# Searching films that contain magnesium for a target minimum direct gap

One at a time, candidates from 12 films that contain magnesium are calculated with PBEsol in VASP until one shows a minimum direct gap of 3.506 eV, within 0.100 eV.

Earlier calculations give the mean nearest-neighbour distance of each candidate, as listed below.

<table>
<tr><th>candidate</th><th>crystal structure</th><th>film</th><th>mean nearest-neighbour distance (Å)</th></tr>
<tr><td>MgSiN2(110)</td><td>–</td><td>10 Å, Mg at the surface</td><td>1.799</td></tr>
<tr><td>MgBeO2(11-20)</td><td>P3m1</td><td>13.5 Å</td><td>1.683</td></tr>
<tr><td>MgHg4S5(100)</td><td>I-4m2</td><td>8.3 Å</td><td>2.459</td></tr>
<tr><td>Mg3ZnS4(11-20)</td><td>R-3m</td><td>3.6 Å</td><td>2.391</td></tr>
<tr><td>Mg4SiGe(11-20)</td><td>R-3m</td><td>11.2 Å</td><td>2.708</td></tr>
<tr><td>MgCd2C3N6(010)</td><td>C2/m</td><td>5.2 Å</td><td>1.459</td></tr>
<tr><td>MgPb3S4(10-10)</td><td>R-3m</td><td>3.5 Å</td><td>2.561</td></tr>
<tr><td>Ca2Mg10Zn3O15(100)</td><td>–</td><td>13 Å, Ca at the surface</td><td>2.051</td></tr>
<tr><td>Mg6SiGe2(001)</td><td>Immm</td><td>13.5 Å</td><td>2.721</td></tr>
<tr><td>MgScGaO4(11-20)</td><td>R3m</td><td>4.9 Å</td><td>1.930</td></tr>
<tr><td>MgZnO2(100)</td><td>Pmn2_1</td><td>9.8 Å</td><td>1.928</td></tr>
<tr><td>Mg2Zn3Se2S3(11-20)</td><td>R3m</td><td>7.9 Å</td><td>2.345</td></tr>
</table>

For films that contain magnesium, previous results indicate that the minimum direct gap is mostly smaller where the mean nearest-neighbour distance is larger. The search uses this to select candidates.

First, Mg6SiGe2(001) is calculated. Its minimum direct gap comes out as 0.383 eV. The result is too low. The next candidate therefore has a smaller mean nearest-neighbour distance: MgBeO2(11-20), at 1.683 Å, which gives 3.523 eV. The result agrees with 3.506 eV within the tolerance, which identifies this crystal as the one sought.